Among 11 crystals of space group C2/m, one with a minimum direct gap within 0.200 eV of 2.790 eV is sought. Calculations with rSCAN in VASP are run for one candidate at a time. Each candidate's mean nearest-neighbour distance comes from earlier calculations and is shown in the following table.

```
candidate  mean nearest-neighbour distance (Å)
Li5TaO5                                   1.96
AlGaAg2O4                                 2.07
YSc6InN8                                  2.24
Li2AlGaO4                                 1.97
Si3GeO8                                   1.77
GaInO3                                    1.97
ScInO3                                    2.05
HfTi3O8                                   1.96
Na2AlGaO4                                 2.04
Pb2SeS                                    3.01
AlInO3                                    1.92
```

Guided by earlier results for crystals of space group C2/m, the search assumes that a larger mean nearest-neighbour distance mostly means a smaller minimum direct gap.

The first candidate is Pb2SeS, and its minimum direct gap comes out as 0.644 eV.

Too low. The search turns to AlGaAg2O4, whose mean nearest-neighbour distance of 2.07 Å is smaller, and finds 1.682 eV.

That is too low, so a crystal with a smaller mean nearest-neighbour distance comes next: AlInO3, with 1.92 Å. It gives 2.870 eV.

That makes it the crystal sought, and the search stops after three runs.